**Finding the biaxial strain in the (110) plane that gives LiAlSi (half-Heusler) the wanted volume per atom**

Task: find the biaxial strain in the (110) plane at which the volume per atom of LiAlSi (half-Heusler) reaches 17.42 Å³, within 0.05 Å³. We answer this with MACE-MPA-0 calculations in MACE. Only the settings -2, -1, 0, +1 and +2 % can be used for the runs.

We start at 0 %. The result is 17.22 Å³. So far the result is too low. We use a known fact here: stretching a crystal usually gives it more volume. This points to +1 %, which gives 17.45 Å³. This is within the tolerance, so the search ends.